## WSiGe (I4mm): finding the biaxial strain in the (001) plane for a given maximum zone-centre phonon frequency without LO shift

Find the biaxial strain in the (001) plane that brings the maximum zone-centre phonon frequency without LO shift of WSiGe (I4mm) to 417.26 cm⁻¹ within 0.80 cm⁻¹. Calculations use SevenNet-l3i5 in SevenNet. Only -0.75, 0, +0.75 and +1.5 % may be used as settings for the runs.

We start at 0 % and obtain 411.11 cm⁻¹. Since the result falls short of the target and one run gives no direction, we next try +1.5 % and obtain 400.20 cm⁻¹. A straight line through the last two runs reaches the target at about −0.85 %. The nearest available setting is −0.75 %, which gives 417.00 cm⁻¹. This falls within the tolerance, which ends the search.